We search 10 crystals of two elements for a crystal with an effective electron mass of 2.819 mₑ, accepting deviations up to 0.020 mₑ. Each candidate is calculated separately with AM05 in SIESTA. Before these calculations, the crystal structures had been relaxed with PBEsol. The starting point is the band gap of the candidates, taken from earlier calculations and given in the following table.

<table>
<tr><th>candidate</th><th>structure</th><th>band gap (eV)</th></tr>
<tr><td>SiGe</td><td>R3m</td><td>0.53</td></tr>
<tr><td>Si9Ge5</td><td>R3m</td><td>0.39</td></tr>
<tr><td>SiS2</td><td>I-42d</td><td>2.87</td></tr>
<tr><td>GeS2</td><td>I-42d</td><td>2.41</td></tr>
<tr><td>SiC</td><td>R3m</td><td>1.86</td></tr>
<tr><td>AgBr</td><td>rock salt</td><td>0.88</td></tr>
<tr><td>BN</td><td>wurtzite</td><td>5.11</td></tr>
<tr><td>SiO2</td><td>P6_3/mmc</td><td>6.26</td></tr>
<tr><td>NaBr</td><td>rock salt</td><td>4.39</td></tr>
<tr><td>SnS2</td><td>I-42d</td><td>1.92</td></tr>
</table>

For crystals of two elements, earlier results indicate that a larger band gap mostly comes with a larger effective electron mass, so the next candidate is picked accordingly.

The search starts with Si9Ge5, whose effective electron mass is calculated to be 0.275 mₑ.

The result is below the target, so we continue with SiO2, a candidate with a larger band gap (6.26 eV), and obtain 2.829 mₑ.

Since the value falls inside the tolerance, the search ends here with this crystal as the one sought.